The volume per atom of Ga2InBAs4 (Pm) depends on the biaxial strain in the (001) plane. We look for the biaxial strain in the (001) plane that gives 21.8 Å³, within 0.1 Å³. For this we run PBEsol calculations in VASP. The runs are limited to 0, +1.2, +2.4 and +3.6 %.

A first run at 0 % gives 21.5 Å³. The result so far is too low. We know that stretching a crystal usually gives it more volume. So the next run uses +2.4 %. It gives 22.2 Å³. The last two runs give a linear estimate of about +1.0 %. The nearest available setting is +1.2 %. There we get 21.8 Å³. The result agrees with 21.8 Å³ within the tolerance. The search ends after three runs.